Finding a crystal with a given density of states near the Fermi level among crystals that contain thorium

Our task is to find a crystal. It should have a density of states near the Fermi level of 0.80 states/eV per atom, within 0.03 states/eV per atom. The candidates are 11 crystals that contain thorium, and we calculate them one by one with PBEsol in the unnamed plane-wave code.

The next table shows one known value per candidate. It is the volume per atom, taken from earlier calculations.

<table>
<tr><th>candidate</th><th>structure</th><th>volume per atom (Å³)</th></tr>
<tr><td>ThCr2B6</td><td>Immm</td><td>9.277</td></tr>
<tr><td>ThTe</td><td>rock salt</td><td>30.351</td></tr>
<tr><td>Th2Pd</td><td>I4/mcm</td><td>25.480</td></tr>
<tr><td>ThNi2Ge2</td><td>I4/mmm</td><td>16.406</td></tr>
<tr><td>ThDy</td><td>CsCl type</td><td>29.620</td></tr>
<tr><td>ThGa</td><td>R-3m</td><td>26.300</td></tr>
<tr><td>ThN</td><td>rock salt</td><td>16.822</td></tr>
<tr><td>Th2AlAu3</td><td>P-6m2</td><td>21.933</td></tr>
<tr><td>ThGaRh</td><td>P-62m</td><td>19.741</td></tr>
<tr><td>ThRh2</td><td>cubic Laves</td><td>17.943</td></tr>
<tr><td>Th2Au3Pt</td><td>P-6m2</td><td>21.681</td></tr>
</table>

We can use earlier results for crystals that contain thorium. In these, a larger volume per atom usually comes with a higher density of states near the Fermi level. So the volume per atom helps us choose.

The search starts at Th2Au3Pt. There the density of states near the Fermi level is 0.74 states/eV per atom.

The target is higher than this. We move to a crystal with a larger volume per atom. That is Th2Pd, at 25.480 Å³. The result is 1.11 states/eV per atom.

By a straight line through the last two points, the target lies near 22.297 Å³ in volume per atom. Th2AlAu3 (21.933 Å³) is nearest and gives 0.82 states/eV per atom.

So this crystal matches the target of 0.80 states/eV per atom. We can stop the search now.